# Screening of crystals that contain silicon for a specified volume per atom

To find which of 13 crystals that contain silicon reaches a volume per atom of 16.146 Å³ to within 0.200 Å³, candidates were calculated in turn using PBE as implemented in Quantum ESPRESSO 7.5. The candidates are listed below together with their known mean atomic masses.

```
candidate           mean atomic mass (u)
ZrNbSi2O8 (I-4m2)                     31
Ta5Si3 (I4/mcm)                      124
Hf2Si2SO7 (Cm)                        46
Co7Si4 (P-6m2)                        48
LaMn2Si2 (I4/mmm)                     61
Ni2IrSi6 (P-3m1)                      53
Ti2SiN (R-3m)                         34
Si4GeC3 (P-43m)                       28
Si5Ge (I-4m2)                         36
Co2NiRuSi8 (C2/m)                     42
Pd4Pt2SiGe2 (Pm)                     110
AlRu3W3Si2 (P-62m)                   104
ZrNiMoSi2 (I-4m2)                     60
```

For crystals that contain silicon, earlier calculations indicate that the volume per atom is mostly larger where the mean atomic mass is higher. The search made use of this. For ZrNbSi2O8, the first crystal calculated, the volume per atom is 11.034 Å³. The result lies below the target, and the search moves to a higher mean atomic mass. For AlRu3W3Si2 (104 u) the calculation yields 14.551 Å³. As the value is below the target, Ta5Si3 is chosen next for its higher mean atomic mass of 124 u, and it gives 16.020 Å³. This crystal is therefore the one that was sought, and the search ended there.